Finding the strain along [001] under uniaxial stress at which MnFe3Pd2Pt2 (P4mm) reaches a target density

To find the strain along [001] under uniaxial stress that brings the density of MnFe3Pd2Pt2 (P4mm) to 12.14 g/cm³ (tolerance 0.01 g/cm³), we ran a series of PET-OMat-S calculations in UPET 0.3.1. Only the settings -3.6, -2.4, -1.2 and 0 % are accessible in the present set of runs.

At 0 %, the initial calculation yields 12.09 g/cm³. At this stage the result was too low. It is known that stretching a crystal usually lowers its density, so −2.4 % was chosen next, giving 12.15 g/cm³.

This lies within the tolerance, and the search for 12.14 g/cm³ ended after two runs. Between the runs, interpolation places 12.14 g/cm³ at about −2.00 %.